**Selecting a crystal by Debye temperature from a set of crystals of four elements**

In this exercise we search among 10 crystals of four elements for one whose Debye temperature is 614.85 K within 10.00 K. Each candidate is calculated in turn with PET-OMat-S in UPET 0.3.1.

The table below gives the mean atomic mass of each candidate, which is known in advance.

```
candidate    structure  mean atomic mass (u)
Zn7Hg2Te6S3         Cm                    96
In2Ni6BiSb        Pmm2                    91
Y2ScInN4          R-3m                    49
MgZnCd2S4           Cm                    55
NiPd2PtSi2        P3m1                    87
Y2ZnP2Br2          R3m                    66
Ba2CuWSe6         I4/m                   100
CrMoSe2C2         P2/m                    55
ScInB2O6           R-3                    28
HfCo6Si3Ge3      P-6m2                    64
```

For crystals of four elements, earlier results indicate that mean atomic mass and Debye temperature mostly run against each other. A higher mean atomic mass tends to mean a smaller value of Debye temperature, and we let this steer the search.

First we calculate NiPd2PtSi2 and obtain a Debye temperature of 305.82 K. This is too low, so we turn to a crystal with a lower mean atomic mass: Y2ScInN4, whose mean atomic mass is 49 u. It gives 554.47 K. We are below the target and therefore move to a lower mean atomic mass. For ScInB2O6, at 28 u, we find 617.89 K. We have therefore found the crystal we were looking for, after three runs in total.